Task: search 14 crystals of three elements for an effective hole mass of 0.427 mₑ within 0.080 mₑ, running LDA in GPAW for one candidate at a time. Before these calculations, the crystal structures were relaxed with PBE+D3(BJ).

Start from band gap, known for each candidate from earlier calculations.

```
candidate,structure,band gap (eV)
CdSnS2,R3m,0.56
W2TeSe3,C2/m,0.70
Sb8Te5S7,Pm,0.36
W4Se3S5,P3m1,0.57
Li2TeO3,C2/c,3.20
GaAuBr4,C2/m,1.43
ReSeS,P-1,1.06
LiAuI4,P2_1/c,0.38
LuYCl6,C2,4.40
HfTiI8,P2,0.94
LiAlBr4,Cmmm,2.11
GaInS2,R3m,0.72
In2SeS,C2/m,0.40
W4TeSe7,Cm,0.79
```

For crystals of three elements, earlier results show that those with a larger band gap mostly have a larger effective hole mass, so the choice follows band gap. The search begins with HfTiI8, giving 0.540 mₑ. Too high, so the next pick has a smaller band gap: W4TeSe7, 0.79 eV, giving 0.918 mₑ. The value for W4TeSe7 is further off than before, against the rule of thumb. Band gap is not all that matters, and the search continues. Since the value is too high, Sb8Te5S7 follows, its band gap being smaller at 0.36 eV. It yields 0.411 mₑ. The search ends at Sb8Te5S7, which gives 0.411 mₑ, after three runs.